Determination of the pressure that sets the volume per atom of KLaZr2Se6 (P4/mmm)

The task is to find the pressure at which the volume per atom of KLaZr2Se6 (P4/mmm) reaches 27.007 Å³, within 0.100 Å³. This is determined by calculations with PBEsol in the unnamed plane-wave code. Permitted settings for the runs: 0, 1.5, 3, 4.5 and 6 GPa.

The first run, at 0 GPa, gives 27.551 Å³.

Pressure lowers the volume per atom, and the value so far is too high. The next run accordingly uses 1.5 GPa and yields 26.939 Å³.

Result: 1.5 GPa, with 26.939 Å³. The target of 27.007 Å³ is met after two runs.